We search 8 crystals of the NiAs type for a bulk modulus of 196.04 GPa, within 6.00 GPa, running SevenNet-l3i5 in SevenNet 0.13.0 on a single candidate at each step. The table below collects the mean nearest-neighbour distance of the candidates from earlier calculations.

| candidate | mean nearest-neighbour distance (Å) |
|---|---|
| CuIr | 2.667 |
| InN | 2.387 |
| SiSn | 2.852 |
| ScN | 2.279 |
| TaAs | 2.633 |
| CoAs | 2.410 |
| FeSi | 2.353 |
| InP | 2.791 |

Earlier results for crystals of the NiAs type show that those with a larger mean nearest-neighbour distance mostly have a lower bulk modulus. This guides the choice of the next candidate.

We start with CoAs, which gives 163.44 GPa.

The result lies below the target. We move to a smaller mean nearest-neighbour distance and take ScN (2.279 Å), which yields 193.45 GPa.

This crystal is the one the search looks for, so the search ends here.